Using PBEsol in Quantum ESPRESSO 7.5, candidates among 14 crystals of space group I-42m are calculated one by one until one has a formation energy within 0.10 eV/atom of -0.47 eV/atom. For each candidate, earlier calculations provide the volume per atom:

```
candidate   volume per atom (Å³)
Mo3P                       14.24
Cu2HgSnS4                  20.89
BaSrZr2O6                  14.16
ZrAl2PbO6                  10.28
MgZn3Se4                   23.21
LaYAl2O6                   10.45
KLaTi2O6                   11.71
Al3InP4                    21.50
KScHf2O6                   12.44
Cu2ZnSnSe4                 22.67
KLaZr2O6                   13.66
CaLi2GeO4                  10.76
KLaHf2O6                   13.46
InB3P4                     14.29
```

Since earlier results for crystals of space group I-42m mostly pair a larger volume per atom with a higher formation energy, this trend directs the search.

The first candidate is Cu2HgSnS4, with a formation energy of -0.34 eV/atom.

That is too high, so a crystal with a smaller volume per atom comes next: InB3P4, with a volume per atom of 14.29 Å³. It gives -0.10 eV/atom.

With InB3P4, the result moved away from the target, which the rule of thumb did not predict. Volume per atom is not everything, and the search continues. To bring the value down, KLaZr2O6 is taken next, since its volume per atom is smaller (13.66 Å³). The result is -3.27 eV/atom.

Below the target: a larger volume per atom is needed, and Mo3P, at 14.24 Å³, gives -0.42 eV/atom.

That matches the target of -0.47 eV/atom, and the search stops after four runs.